Selecting from crystals that contain indium by band gap

We search 8 crystals that contain indium for a band gap of 1.4 eV within 0.1 eV, calculating each candidate separately with LDA (VWN) in FLEUR MaX-R8.1. The crystal structures come from an earlier relaxation with PBE. We already know the mean atomic mass of every candidate, as the following table shows.

```
candidate	mean atomic mass (u)
Cs2InAgI6 (Fm-3m)	125
InP (zinc blende)	73
In2Cu3Sn2 (C2/m)	94
InCu7O4 (C2/m)	52
GaInN2 (Cm)	53
InCu6Sn (P4/mmm)	77
InAg6Sn (P4/mmm)	110
AlInP2 (P-4m2)	51
```

In earlier results, crystals that contain indium whose mean atomic mass is higher mostly show a band gap that is smaller. The choice of candidates relies on this.

In2Cu3Sn2 comes first and gives a band gap of 0.0 eV.

Since the value is too low, we move to a lower mean atomic mass and calculate AlInP2 (51 u), which yields 1.4 eV.

AlInP2 meets the target with 1.4 eV, after two runs.